This entry searches 13 crystals that contain zinc for an effective electron mass of 0.94 mₑ within 0.03 mₑ, calculating one candidate at a time by WC in GPAW 26.7.0. Before these calculations I relaxed the crystal structures with a different method, r2SCAN. The band gap of each candidate is known from earlier calculations and is listed below.

```
candidate  structure  band gap (eV)
Ba2ZnB2O6       R-3m           3.61
Sr2ZnN2       I4/mmm           0.75
ZnPbTeSe        P3m1           0.64
Sr2ZnAs2      I4/mmm           0.34
ZnGe2O3         C2/m           1.83
ZnPbS2           R3m           0.84
Ta2ZnO6     P4_2/mnm           2.80
Zn4Te3Se       P-4m2           0.96
Sr2ZnP2       I4/mmm           0.46
Zn2HgS3         P3m1           0.34
MgSc4ZnO8      F-43m           3.51
ZnPb2O3         C2/m           1.82
MgZn2SeS2       P3m1           1.56
```

For crystals that contain zinc, earlier results show that a larger effective electron mass mostly comes with a larger band gap. This guides my choice among the candidates.

A first calculation, for ZnPbTeSe, gives an effective electron mass of 0.38 mₑ.

To bring the value up I take Ta2ZnO6, whose band gap of 2.80 eV is larger. It yields 0.91 mₑ.

This is the crystal I was looking for.